This brief records a search for the biaxial strain in the (001) plane that brings the mean nearest-neighbour distance of Si3Ge2 (C2/m) to 2.391 Å, to within 0.002 Å, using r2SCAN as implemented in VASP 6.6.1. The runs were restricted to -2, -1, 0, +1 and +2 %, and no other settings can be evaluated.

A first calculation is made at 0 %, with the result 2.372 Å. At this stage the result is too low. It is known that stretching a crystal usually moves its atoms apart. The search therefore moves to +2 %, where the value is 2.390 Å. The target is thereby reached within the tolerance, which ends the search after a total of two runs.